The task is to find a crystal with a band gap of 0.767 eV, within 0.100 eV, among 9 crystals that contain tin. Calculations run one by one with HSEsol in VASP 6.6.1. Relaxation of the structures preceded these runs and used rev-vdW-DF2. Each candidate's mean atomic mass is known in advance:

```json
[
  {"candidate": "MoSn3Te4Se4 (P3m1)", "mean atomic mass (u)": 107},
  {"candidate": "PtMoSnSe6 (R3)", "mean atomic mass (u)": 98},
  {"candidate": "SnTeSe (P-3m1)", "mean atomic mass (u)": 108},
  {"candidate": "SnF2 (P2_12_12_1)", "mean atomic mass (u)": 52},
  {"candidate": "GeSnSe2 (Pmn2_1)", "mean atomic mass (u)": 87},
  {"candidate": "ZrPt2SnS8 (P2)", "mean atomic mass (u)": 71},
  {"candidate": "SnPbO3 (P4mm)", "mean atomic mass (u)": 75},
  {"candidate": "GeSnO2 (Cm)", "mean atomic mass (u)": 56},
  {"candidate": "Sn2SeS (Pmn2_1)", "mean atomic mass (u)": 87}
]
```

Guide for this search: among crystals that contain tin, those with a higher mean atomic mass mostly have a smaller band gap. This comes from earlier results. The search starts with ZrPt2SnS8, which gives 1.952 eV. That is too high. Next comes a crystal with a higher mean atomic mass: GeSnSe2, at 87 u. It gives 0.837 eV. This is the crystal that was looked for. The search ends here.